We search 9 crystals of space group Pm-3m for a density of 9.543 g/cm³, within 0.500 g/cm³, and calculate the density for one candidate at a time with LDA in the unnamed plane-wave code. We already know the mean atomic mass of all candidates, as the following table shows.

| candidate | mean atomic mass (u) |
|---|---|
| Cl | 35.5 |
| Na3SbH | 38.3 |
| Mo | 96.0 |
| Bi | 209.0 |
| Ta | 180.9 |
| Pb | 207.2 |
| Ir | 192.2 |
| Na3HSe | 29.8 |
| Ru | 101.1 |

The choice follows a trend from earlier results. In crystals of space group Pm-3m, the density is mostly higher when the mean atomic mass is higher.

1. The search opens with Bi, which gives 10.615 g/cm³.
2. Since the last value is too high, the next candidate is Ir, with a lower mean atomic mass of 192.2 u. We obtain 19.785 g/cm³.
3. The result for Ir moves away from the target, against the rule of thumb, so the mean atomic mass is not all that counts. We continue the search. Because the result is too high, we move to a lower mean atomic mass and choose Na3SbH (38.3 u). Its result is 3.200 g/cm³.
4. A linear estimate from the last two results points to a mean atomic mass of about 97.2 u. Mo comes closest among those left, with 96.0 u, and gives 9.518 g/cm³.

That is close enough to 9.543 g/cm³, and the search ends with this crystal.